**Target lattice parameter a within crystals of the Cu3Au type**

Among 14 crystals of the Cu3Au type, one with a lattice parameter a of 4.69 Å is sought. The tolerance is 0.05 Å. Calculations run one by one with GPAW 26.7.0 and SCAN.

Already known for all candidates is the mean atomic mass. It appears in the table.

```
candidate,mean atomic mass (u)
LiPt3,148
Al3Cu,36
BaPb3,190
YAl3,42
YGa3,75
NiMo3,87
ScPd3,91
LiAu3,149
LaSn3,124
InPt3,175
HfAl3,65
SrPb3,177
AlCo3,51
YTl3,176
```

Among crystals of the Cu3Au type, a higher mean atomic mass mostly goes with a larger lattice parameter a. This rule comes from earlier results. It is used to pick the next candidate.

First, BaPb3 is calculated. It gives 5.09 Å. The value is too high. The search moves to a lower mean atomic mass. For LiAu3, with 149 u, the result is 4.01 Å. The last two results, joined by a straight line, suggest a mean atomic mass of about 175 u. Among those left, InPt3 (175 u) is closest, and it gives 3.98 Å. The calculation for InPt3 did not bring the target closer. Clearly the mean atomic mass does not decide alone. The search continues. A result that is too low calls for a higher mean atomic mass. The candidate SrPb3 has 177 u. It yields 4.97 Å. The target is lower. Hence YTl3 is tried, whose mean atomic mass is lower at 176 u. Its value is 4.69 Å. This crystal meets the target of 4.69 Å. The search ends here.